### Screening of crystals of four elements for a target maximum zone-centre phonon frequency without LO shift

The search covers 16 crystals of four elements, with the aim of finding a maximum zone-centre phonon frequency without LO shift of 255.28 cm⁻¹ (tolerance 30.00 cm⁻¹). Candidates were calculated one after another with PBEsol in VASP.

Values of the volume per atom from earlier calculations are collected below for all candidates.

| candidate | structure | volume per atom (Å³) |
|---|---|---|
| In4SbP2N | Pmm2 | 24.29 |
| ScGaAsP | P3m1 | 24.25 |
| TaNb2CN2 | P3m1 | 10.84 |
| AlGaIn2Sb4 | Pm | 31.64 |
| BaCaZr2O6 | P4/mmm | 14.20 |
| Mg2HfTiO6 | Fm-3m | 12.03 |
| Cd4TeSe2S | P3m1 | 28.77 |
| Li2TlBiCl6 | Fm-3m | 35.05 |
| CaSn2PbO6 | Pmm2 | 13.51 |
| Zn2Cd4Te5Se | Pmm2 | 31.03 |
| Be2Cd3TeS4 | I-4m2 | 21.58 |
| Zn3Cd3SeS5 | P3m1 | 22.47 |
| Sr2BIN2 | R-3m | 22.77 |
| TiAlCoNi | Pmmm | 12.17 |
| NbMnAlCo | F-43m | 12.70 |
| MgCdPb2P4 | I-4 | 26.37 |

Earlier results for crystals of four elements show that those with a larger volume per atom mostly have a lower maximum zone-centre phonon frequency without LO shift. This trend guided the choice of candidates.

The first candidate is ScGaAsP, with a maximum zone-centre phonon frequency without LO shift of 357.75 cm⁻¹.

This is above the target, so a crystal with a larger volume per atom was chosen next: MgCdPb2P4, whose volume per atom is 26.37 Å³. It gives 353.24 cm⁻¹.

The value lies above the target. Cd4TeSe2S, whose volume per atom is larger at 28.77 Å³, was calculated next and gives 267.56 cm⁻¹.

The result matches the target of 255.28 cm⁻¹ within the tolerance, so this is the crystal sought.